### Search of crystals with the antifluorite structure for a target elastic constant C12

The search covers 9 crystals with the antifluorite structure. Target: an elastic constant C12 of 141 GPa, tolerance 5 GPa. Each candidate is calculated separately with WC in SIESTA. Mean nearest-neighbour distance for each candidate, from earlier calculations:

| candidate | mean nearest-neighbour distance (Å) |
|---|---|
| Zn2Sn | 2.743 |
| Cu2Ru | 2.448 |
| Zn2Ge | 2.574 |
| Zn2Pb | 2.830 |
| Ga2Au | 2.660 |
| Cu2Pt | 2.478 |
| Mg2Ge | 2.768 |
| Mg2Si | 2.758 |
| Ga2Pt | 2.582 |

For crystals with the antifluorite structure, earlier results show that those with a larger mean nearest-neighbour distance mostly have a lower elastic constant C12. The next candidate is chosen on this basis. Candidate 1: Zn2Pb. Result: 54 GPa. The last value is too low. Moving to a smaller mean nearest-neighbour distance, the next candidate is Zn2Ge, with 2.574 Å. It gives 66 GPa. The result is below the target, so the next candidate has a smaller mean nearest-neighbour distance: Cu2Ru, at 2.448 Å. It gives 143 GPa. This crystal satisfies the requirement, so no further candidates are checked. Total: three runs.